## Finding the biaxial strain in the (100) plane at which CaZrNi4Ge4 (C2/m) reaches a chosen density

In this example we ask at which biaxial strain in the (100) plane the density of CaZrNi4Ge4 (C2/m) reaches 7.127 g/cm³, within 0.006 g/cm³. We answer the question with calculations using PBEsol in GPAW 26.7.0. In the present case, a calculation can be run at -1, -0.5, 0, +0.5 and +1 % only.

To begin with, we try 0 %, and the result is 7.173 g/cm³. The current value is too high. From physics we expect the following: stretching a crystal usually lowers its density. Following this, we continue with +1 % and obtain 7.113 g/cm³.

The target lies between the results at 0 % and +1 %, so we next try +0.5 %, which lies between them. It gives 7.143 g/cm³. The search ends without a setting that meets the tolerance. The target of 7.127 g/cm³ lies between the results for +0.5 % and +1 %, which are neighbouring settings, but neither result is close enough. The closer of the two is +1 %, with 7.113 g/cm³. A straight line between the two results reaches the target at about +0.77 %.